Finding the biaxial strain in the (001) plane that gives Sr2MgWO6 (I4/m) the wanted minimum direct gap

For Sr2MgWO6 (I4/m), the aim was to find the biaxial strain in the (001) plane at which the minimum direct gap reaches 3.075 eV, to within 0.010 eV. The calculations were made with PBE in the unnamed plane-wave code. The calculations can only be carried out at -3, -2, -1 and 0 %, so the answer is limited to these settings.

I began at 0 %, which gave 3.054 eV. -1 % was tried next, because the first run, made at the end of the range of settings, gave a value that was too low and left candidates on one side only. It gave 3.102 eV. No setting meets the requirement. The target of 3.075 eV lies between the results for -1 % and 0 %, which are neighbouring settings, but neither result is within the tolerance. The closer of the two is 0 %, with 3.054 eV. A straight line between the two results reaches 3.075 eV at about -0.4 %.